Our question is simple to state: what strain along [010] under uniaxial stress brings the transverse strain of MnCdTe2 (Cm) to 0.566 %, to within 0.060 %? Calculations with PBEsol in GPAW 26.7.0 will tell us. Runs are available at -1.5, -0.75, +0.75 and +1.5 % and at no other settings.

A first calculation at -0.75 % yields 0.277 %. The value so far is too low. We know that a crystal that is stretched in one direction usually shrinks across it, so the next setting to try is -1.5 %. It gives 0.551 %. That is within the tolerance, and no further runs are needed.